The search concerned 10 crystals that contain calcium. A formation energy of -0.9031 eV/atom, with a tolerance of 0.0900 eV/atom, was to be found, and the candidates were calculated one at a time at the r2SCAN+D3(BJ)-ATM level with the unnamed plane-wave code.

From earlier calculations, the following values of mean nearest-neighbour distance are available for the candidates.

| candidate | structure | mean nearest-neighbour distance (Å) |
|---|---|---|
| Ca3Ag3AsP2 | P3 | 2.76 |
| BaCaHfSnO6 | I-4 | 2.17 |
| SrCaO2 | P4/mmm | 2.49 |
| CaMg2ZnCd2S6 | Cm | 2.44 |
| Ca2PH3O6 | P-62m | 1.39 |
| CaMg2ZnCd2Se6 | Cm | 2.56 |
| CaTiO3 | P4mm | 1.98 |
| CaAlNO | Pmc2_1 | 1.93 |
| CaAlAsO | P6_3mc | 2.07 |
| CaTiO3 | R-3 | 1.96 |

The selection is guided by earlier results for crystals that contain calcium, in which a larger mean nearest-neighbour distance mostly went with a higher formation energy.

A first calculation for CaAlNO gave -2.2584 eV/atom. A result below the target was obtained, so SrCaO2 was selected, having a larger mean nearest-neighbour distance of 2.49 Å. The calculation gave -3.1052 eV/atom. For SrCaO2, the deviation from the target increased, in contradiction to the rule of thumb. Factors other than the mean nearest-neighbour distance must contribute, and further candidates were considered. Since the last result was too low, a candidate with a larger mean nearest-neighbour distance was taken. For Ca3Ag3AsP2 (2.76 Å), -0.9057 eV/atom was obtained. This crystal is therefore the one that was sought, and the search is ended.